Which of 13 crystals that contain hafnium has a formation energy of -0.8799 eV/atom, within 0.1000 eV/atom? The formation energy is calculated with PBEsol in VASP, one candidate at a time.

Known values of the mean nearest-neighbour distance, from earlier calculations, for each candidate:

| candidate | structure | mean nearest-neighbour distance (Å) |
|---|---|---|
| HfTa2MoC4 | R3m | 2.21 |
| HfW2SiO10 | Pmm2 | 1.82 |
| ScHfB4 | Immm | 2.04 |
| Hf4Ta3C7 | C2/m | 2.25 |
| HfMnGa2 | Cmmm | 2.67 |
| Hf2TiGeO8 | P-4m2 | 1.96 |
| Hf3W3Sb2 | R32 | 2.70 |
| Ba2Zr3HfSn2O12 | Cm | 2.15 |
| HfZnAu2 | Heusler | 2.81 |
| Hf2CoCuSn2 | P3m1 | 2.61 |
| ZrHfNbN3 | P3m1 | 2.22 |
| ZrHf3Si4 | Pmm2 | 2.72 |
| ZrHf3O8 | R-3m | 2.17 |

For crystals that contain hafnium, a larger mean nearest-neighbour distance has mostly gone with a higher formation energy in earlier results. The choice is guided by that.

A first calculation, for ZrHf3Si4, returns -0.5630 eV/atom. Above target, so the search moves to a smaller mean nearest-neighbour distance: Hf2CoCuSn2 at 2.61 Å gives -0.4466 eV/atom. Contrary to the rule of thumb, Hf2CoCuSn2 takes the result away from the target, showing that mean nearest-neighbour distance is not the whole story. Searching continues. With the value too high, Hf4Ta3C7 is tried next for its smaller mean nearest-neighbour distance of 2.25 Å. Result: -0.9223 eV/atom. This is the crystal that was looked for. It meets -0.8799 eV/atom, and the search needed three runs.